Among 11 crystals of space group P2/m that contain molybdenum, one with a Fermi velocity of 7.4 ×10⁵ m/s, within 0.2 ×10⁵ m/s, is sought. Candidates are calculated one at a time with PBE in VASP 6.6.1. Each candidate's mean atomic mass is known beforehand and listed below.

| candidate | mean atomic mass (u) |
|---|---|
| TiTaMo2 | 105 |
| HfVMo2 | 105 |
| ScVMo2 | 72 |
| TaWMo2 | 139 |
| TiNbMo2 | 83 |
| TaW2Mo | 161 |
| TaRe2Mo | 162 |
| ZrVMo2 | 84 |
| ScTaMo2 | 104 |
| Ti2FeMo | 62 |
| Ti2CoMo | 63 |

The choice is guided by earlier results for crystals of space group P2/m that contain molybdenum: where the mean atomic mass is higher, the Fermi velocity is mostly higher as well.

Ti2FeMo comes first and gives 3.1 ×10⁵ m/s.

This is too low, so a crystal with a higher mean atomic mass comes next: TaW2Mo, with 161 u. It gives 7.5 ×10⁵ m/s.

This crystal meets the target 7.4 ×10⁵ m/s within the tolerance and ends the search after two runs.